### Pressure required for a target volume per atom in NaAgS (Pnma)

At which pressure does NaAgS (Pnma) have a volume per atom of 18.9 Å³, within 0.2 Å³? This is determined with SevenNet-0 calculations in SevenNet. Permitted settings for the runs are 0, 2, 4 and 8 GPa. Intermediate values are not available.

Run 1 is at 4 GPa: 18.2 Å³. The value is too low. Since pressure lowers the volume per atom, the next run uses 0 GPa, which gives 23.8 Å³. Next is 2 GPa, between 0 GPa and 4 GPa, which bracket the target. It gives 18.8 Å³. The result lies within the tolerance, and no further runs are needed. An interpolation between runs puts the exact value of 18.9 Å³ near 1.96 GPa.